The mean nearest-neighbour distance of crystals that contain titanium and the closest match to a target

Among 10 crystals that contain titanium, which one reaches a mean nearest-neighbour distance of 2.191 Å within 0.030 Å? MACE-MPA-0 calculations in MACE test one candidate at a time. The table lists the known mean atomic mass of every candidate.

```
candidate         mean atomic mass (u)
TiSi2SnO8 (Immm)                  29.2
HfTiSe4 (Cmmm)                    90.4
LiTi2S4 (spinel)                  33.0
TiAl2Ru3 (P-3m1)                  67.5
CsTiCuN2 (P-4m2)                  54.5
TiSi2SnO8 (P3m1)                  29.2
Ti3TaSi8 (C222)                   45.8
TiRu (CsCl type)                  74.5
ZrHfTi2N4 (P4mm)                  52.7
ZrTiSi2 (Pmm2)                    48.8
```

For crystals that contain titanium, earlier results link a higher mean atomic mass to a larger mean nearest-neighbour distance in most cases. The choice of the next candidate follows this trend.

First comes TiSi2SnO8 (P3m1). Its mean nearest-neighbour distance is 1.675 Å. The result is too low. A crystal with a higher mean atomic mass follows, CsTiCuN2 at 54.5 u, and gives 2.252 Å. A straight line through the two latest results gives about 51.8 u for the mean atomic mass. The nearest candidate left, ZrHfTi2N4 at 52.7 u, gives 2.120 Å. No untried candidate has a mean atomic mass between 52.7 u and 54.5 u, the range in which the results and the search rule place the wanted crystal. The search therefore stops without a find. Of the crystals computed, CsTiCuN2 came closest, at 2.252 Å.